To find the pressure at which Ti4CrN5 (R-3m) has a mean nearest-neighbour distance of 2.0830 Å (within 0.0010 Å), I ran a series of MACE-MPA-0 calculations in MACE. Please keep in mind that only 0, 3, 6 and 12 GPa can be computed. Intermediate settings are not accessible.

At 0 GPa, the calculation gives 2.0900 Å.

Because pressure usually brings the atoms closer together, and the current value is too high, the appropriate next step is 3 GPa. The run there gives 2.0823 Å.

This meets the target within the tolerance. The search is complete after two runs.

Exactly 2.0830 Å would be expected at about 2.73 GPa, by interpolation between the runs.